Search among 14 crystals that contain oxygen for a density of 9.844 g/cm³, within 0.300 g/cm³. Method: PET-OMAD-S in UPET 0.3.1, one candidate per run. For each candidate the mean atomic mass is known in advance:

```
candidate           structure  mean atomic mass (u)
RbW2O6                  Fd-3m                 61.02
SiPbO3       cubic perovskite                 56.66
Nb2BiSbO10                 Pm                 48.32
AgTcO4                 I4_1/a                 44.81
Ba2YTaO6                Fm-3m                 64.05
LaOF                     R-3m                 57.97
Ba3SrMo4O16                P1                 47.47
KClO4                  I4_1/a                 23.09
KAlO2                   Fd-3m                 24.52
Sr3ZrHfTiO9              Amm2                 48.30
ZrHf3O8                  Pmmm                 62.89
GaInO3                    R3c                 46.51
ZnCdO2                 P4/mmm                 52.45
Li3VO4                 Pmn2_1                 16.97
```

Earlier results for crystals that contain oxygen show that those with a higher mean atomic mass mostly have a higher density. This guides the choice of candidates.

The first candidate is Li3VO4, with a density of 2.688 g/cm³. The value is too low. ZrHf3O8, with a higher mean atomic mass of 62.89 u, comes next and gives 9.819 g/cm³. This crystal matches the target of 9.844 g/cm³. The search ends after two runs.